## Dependence of the density of Sc4Al2CuIr (R-3m) on biaxial strain in the (0001) plane

For Sc4Al2CuIr (R-3m), the biaxial strain in the (0001) plane yielding a density of 5.629 g/cm³ to within 0.008 g/cm³ is sought. PBE calculations with VASP 6.6.1 are used for this purpose. No settings other than -1, -0.5, 0, +0.5 and +1 % were available for the calculations.

A value of 5.607 g/cm³ results from the initial calculation at -0.5 %.

Because stretching a crystal usually lowers its density and the current value was too low, -1 % was chosen for the next run, giving 5.649 g/cm³.

No setting meets the tolerance. The neighbouring settings -1 % and -0.5 % give results either side of the target of 5.629 g/cm³, but neither lies close enough. The nearer is -1 %, with 5.649 g/cm³, and a straight line between the two results reaches 5.629 g/cm³ at about -0.76 %.